At which biaxial strain in the (111) plane does the minimum direct gap of CsCdF3 (cubic perovskite) come to 4.049 eV, within 0.020 eV? We determine this with PBE in Quantum ESPRESSO. Only the settings 0, +1, +2 and +3 % are open to calculation.

We start at +3 % and obtain 3.850 eV. A first result below the target at the outermost setting leaves only one direction open. The search therefore turns to +1 % and finds 4.058 eV. This is close enough to the target of 4.049 eV, which ends the search after two runs. By interpolation, we estimate that exactly 4.049 eV lies at about +1.09 %.